## Screening films that contain zinc for a wanted value of ionisation energy

Here I look among 14 films that contain zinc for one with an ionisation energy of 11.13 eV within 0.07 eV, calculating each candidate in turn with PBE0@PBE in GPAW 26.7.0. Before these calculations, I relaxed the crystal structures with PBE. I start from the band gaps found in earlier calculations, listed here for each candidate.

```
candidate         crystal structure    film  band gap (eV)
MgZnF4(100)                    Cmmm  16.8 Å           7.39
ZnCd2SeS2(11-20)               P3m1   6.2 Å           3.38
Zn2SeS(010)                  Pmc2_1   6.8 Å           3.56
MgZnSeS(11-20)                 P3m1   8.1 Å           4.30
MgZnO2(11-20)                   R3m   9.8 Å           4.30
Mg3Zn2O5(001)                  Immm  22.7 Å           3.64
Zn2CdO3(010)                   Imm2  20.4 Å           2.29
Zn2CdSe3(010)                  Imm2   6.2 Å           3.24
ZnCd2Te2S(010)                   Cm   8.8 Å           3.05
ZnS(10-10)                   P6_3mc  11.1 Å           2.75
ZnCdTe2(11-20)                  R3m   6.8 Å           2.99
Zn2TeSe(11-20)                  R3m   4.2 Å           3.94
LiZnP(110)             half-Heusler  18.3 Å           2.61
ZnTe(10-10)                wurtzite  15.1 Å           2.98
```

Among films that contain zinc, a larger band gap has mostly gone with a higher ionisation energy in earlier results, and this guides my choice. I begin with Zn2CdO3(010) and get an ionisation energy of 7.79 eV. To bring the value up I need a larger band gap, so I calculate MgZnSeS(11-20) (4.30 eV) and find 7.27 eV. The result for MgZnSeS(11-20) moved away from the target, against the rule of thumb. So the band gap is not all that counts, and I continue the search. To bring the value up I need a larger band gap, so I calculate MgZnF4(100) (7.39 eV) and find 11.17 eV. The result is within the tolerance, so this is the crystal I wanted.